# A target effective electron mass among crystals that contain strontium

Using VASP and PBEsol, the effective electron mass of 12 crystals that contain strontium is calculated one candidate at a time until a value of 0.60 mₑ within 0.05 mₑ is found. Values of band gap from earlier calculations are available for all candidates. They are given below.

```
candidate	structure	band gap (eV)
Sr5Se4O	I4/mmm	1.7
BaSrZrHfO6	P4/nmm	3.4
SrLi2TaNbO7	Cmcm	1.8
SrPb3S4	Pm-3m	0.3
BaSrCl2F2	R-3m	3.8
SrZrSnPbO6	I-4	3.3
SrHfNb2O8	Cm	2.8
Sr2SiO4	I4/mmm	4.1
BaSrZrSnO6	I-4	4.0
SrAg2Te2	P-3m1	0.8
Sr2ZrTiO6	P4/m	2.3
SrSc2ZrO6	I-42m	2.8
```

A trend is known from earlier results for crystals that contain strontium: a larger band gap mostly goes with a larger effective electron mass. It is applied here to guide the choice. The effective electron mass of SrSc2ZrO6, taken first, comes out as 5.96 mₑ. As the last value lies above the target, SrPb3S4, with a smaller band gap of 0.3 eV, follows. It yields 0.12 mₑ. From a straight line through the two most recent points, a band gap of about 0.5 eV is expected to meet the target. Among those left, SrAg2Te2 (0.8 eV) is nearest, and its result is 0.09 mₑ. The result for SrAg2Te2 moved away from the target, against the rule of thumb, so the band gap is not all that counts. The search is continued. A larger band gap is sought because the last value is too low. The candidate Sr5Se4O (1.7 eV) is taken and gives 0.44 mₑ. A linear estimate from the last two results places the target at a band gap near 2.1 eV. The closest remaining candidate is Sr2ZrTiO6, at 2.3 eV, which yields 0.61 mₑ. This result is close enough to 0.60 mₑ, and the crystal is taken as the one sought. In total, five runs were made.